At which strain along a shortest lattice vector under uniaxial stress does the minimum direct gap of Ge2TeSe (single layer) come to 0.69 eV, within 0.01 eV? This is determined with PBEsol in VASP 6.6.1. Runs exist for -1.5, 0, +1.5 and +3 % and for no other setting.

The calculation at 0 % comes first and gives 0.72 eV.

Too high, but with one run the direction is unknown. A second run at -1.5 % gives 0.69 eV.

This lies within tolerance, so the search stops after two runs.